## Which of the films that contain sulfur has the required surface energy

The aim is to find, among 8 films that contain sulfur, one with a surface energy of 0.579 J/m² to within 0.020 J/m². Each candidate was calculated in turn with PET-MAD-S 1.6 in UPET.

The mean nearest-neighbour distance of each candidate is already known from earlier calculations:

```
candidate          crystal structure    film  mean nearest-neighbour distance (Å)
Zn3Hg2SeS4(010)                 Imm2   4.0 Å                                 2.31
Mg2Cd2HgS5(11-20)                R3m   4.1 Å                                 2.41
MgZn4SeS4(11-20)                 R3m   5.8 Å                                 2.30
CdPbS2(11-20)                   R-3m   8.0 Å                                 2.58
CdHgTeS(11-20)                  P3m1   4.4 Å                                 2.54
MgCd3Se2S2(010)                   Cm  10.5 Å                                 2.49
Hg2TeS(11-20)                    R3m   4.4 Å                                 2.56
CdAg2SiS4(100)                 I-42m  11.0 Å                                 2.25
```

Earlier results for films that contain sulfur suggest that the surface energy is mostly lower where the mean nearest-neighbour distance is larger, and the search uses this as a guide.

1. The first candidate is CdHgTeS(11-20), with a surface energy of 0.158 J/m².
2. The value is too low, so the next candidate, CdAg2SiS4(100), has a smaller mean nearest-neighbour distance (2.25 Å). It yields 0.705 J/m².
3. A straight line through the last two results puts the target at a mean nearest-neighbour distance of about 2.32 Å. Of those left, Zn3Hg2SeS4(010) comes nearest (2.31 Å), and it gives 0.307 J/m².
4. From the last two runs, a linear estimate points to a mean nearest-neighbour distance of about 2.27 Å. MgZn4SeS4(11-20), with 2.30 Å, is closest among the rest and yields 0.566 J/m².

This is the crystal sought, so the search ends here.